The aim is to find, among 14 crystals that contain germanium, one with a density of 6.89 g/cm³, within 0.20 g/cm³. Candidates are calculated one after the other with PBE in VASP 6.6.1. For each candidate, the mean atomic mass is known in advance. The table lists it.

```
candidate,structure,mean atomic mass (u)
CuGe6,Im-3m,71.33
Mo2Ge,P4/mmm,88.18
Si6Ge,Im-3m,34.45
Si7Ge,Amm2,33.65
GeSn4,I4/m,109.49
Mg3GeN,P6/mmm,31.91
GeSnP6,P6/mmm,47.15
SrPt4Ge12,Im-3,102.32
HfGeF,P4/nmm,90.04
FeGe,WC type,64.24
Si4Ge,P6_3/mmc,36.99
CaGeH4,P4/nbm,19.46
Ge2S,Pnnm,59.11
Ge7Sn,P-43m,78.39
```

Among crystals that contain germanium, a higher mean atomic mass has mostly gone with a higher density in earlier results. The search uses this as a guide. The first candidate is SrPt4Ge12. Its density comes out as 8.57 g/cm³. The value is too high. The candidate Mo2Ge has a lower mean atomic mass, 88.18 u, and its result is 7.00 g/cm³. With this result inside the tolerance, the crystal is identified and the search is complete after two runs.